The task is to find a Grüneisen parameter of 1.930, within 0.040, among 14 crystals of two elements. Candidates are calculated one at a time using PET-OMAD-S in UPET 0.3.1. Earlier calculations give the Debye temperature of each candidate:

| candidate | elastic Debye temperature (K) |
|---|---|
| Zr3Sn (Pm-3n) | 249 |
| RbCl (CsCl type) | 195 |
| V3Si (Pm-3n) | 543 |
| MgSc (CsCl type) | 354 |
| CuS2 (Pa-3) | 344 |
| OsS2 (Pa-3) | 488 |
| RbI (CsCl type) | 124 |
| NbPt (Pmma) | 341 |
| RuS2 (Pa-3) | 588 |
| TiAu (P4/nmm) | 309 |
| Si7Ge (P-4m2) | 513 |
| ScPt (CsCl type) | 244 |
| AlPt (P2_13) | 323 |
| WP (WC type) | 432 |

The choice is guided by earlier results for crystals of two elements: where the Debye temperature is higher, the Grüneisen parameter is mostly smaller.

First, WP: the result is 1.370. To raise the value, the next candidate has a lower Debye temperature. This is TiAu at 309 K, giving 1.931. The result is close enough to 1.930, and this crystal completes the search.